Using PBEsol in VASP, candidates from 11 crystals of space group I4/m are calculated one after the other until one has a density within 0.6 g/cm³ of 14.7 g/cm³.

Already available for every candidate is the mean atomic mass, listed here.

```
candidate   mean atomic mass (u)
Lu2YAlO6                      56
NiPt4                        168
Sr2TiTaO6                     50
FeNi2Pt12                    168
Ti5Te4                        83
Co4NiSi10                     38
Ba2CuTeSe6                    94
Ba2CaMoO6                     51
MnHO2                         22
ZrTa4                        163
HfV4N5                        45
```

Previous data on crystals of space group I4/m link a higher mean atomic mass to a higher density in most cases, and that steers which candidate comes next. A first calculation on NiPt4 returns 19.6 g/cm³. Too high. Next is Ti5Te4, which has a lower mean atomic mass (83 u), giving 6.7 g/cm³. Below target, so the next pick is ZrTa4, whose mean atomic mass, 163 u, is higher. Result: 14.6 g/cm³. That matches the target within tolerance, and the search ends with this crystal.